This search goes through 14 crystals of space group I-4 one at a time, calculating the formation energy with SevenNet-0 in SevenNet, until one reaches -1.678 eV/atom within 0.100 eV/atom. Each candidate's mean atomic mass, already known, is given below.

```json
[
  {"candidate": "Zn4SiSnO8", "mean atomic mass (u)": 38.3},
  {"candidate": "ZnAgAsO4", "mean atomic mass (u)": 44.6},
  {"candidate": "TaOsBi2O8", "mean atomic mass (u)": 76.4},
  {"candidate": "YTaGe2O8", "mean atomic mass (u)": 45.3},
  {"candidate": "Zr2HfTiO8", "mean atomic mass (u)": 44.7},
  {"candidate": "TaOsSb2O8", "mean atomic mass (u)": 61.9},
  {"candidate": "TaOsAs2O8", "mean atomic mass (u)": 54.1},
  {"candidate": "InCu2BTe4", "mean atomic mass (u)": 95.4},
  {"candidate": "ZrHfTiGeO8", "mean atomic mass (u)": 43.2},
  {"candidate": "SrCaTiSnO6", "mean atomic mass (u)": 39.0},
  {"candidate": "MgGa2Te4", "mean atomic mass (u)": 96.3},
  {"candidate": "ZnCdSi2Bi4", "mean atomic mass (u)": 133.7},
  {"candidate": "ZrHfTi2O8", "mean atomic mass (u)": 41.1},
  {"candidate": "Zn4SiGeO8", "mean atomic mass (u)": 35.0}
]
```

Earlier results for crystals of space group I-4 suggest that the formation energy is mostly higher where the mean atomic mass is higher, and the search uses this as a guide. We began with ZrHfTiGeO8, which gives -2.935 eV/atom. The value is too low, so the next candidate, TaOsBi2O8, has a higher mean atomic mass (76.4 u). It yields -1.633 eV/atom. This is the crystal sought, so the search ends here.